Which biaxial strain in the (001) plane brings the minimum direct gap of LaNbO4 (I4_1/a) to a set value?

The task is to find the biaxial strain in the (001) plane at which LaNbO4 (I4_1/a) has a minimum direct gap of 4.16 eV, within 0.01 eV. Calculations with PBE in SIESTA provide the answer. For this task, you pick your runs from -0.75, 0, +0.75 and +1.5 % and from nothing else.

The first run, at 0 %, gives 4.13 eV.

The result falls short of the target. A second run at +1.5 % shows the direction and gives 4.06 eV.

A straight line through the two latest points meets the target at roughly −0.64 %. At −0.75 %, the nearest setting, the result is 4.16 eV.

That meets the target within the tolerance. The search ends here, after three runs.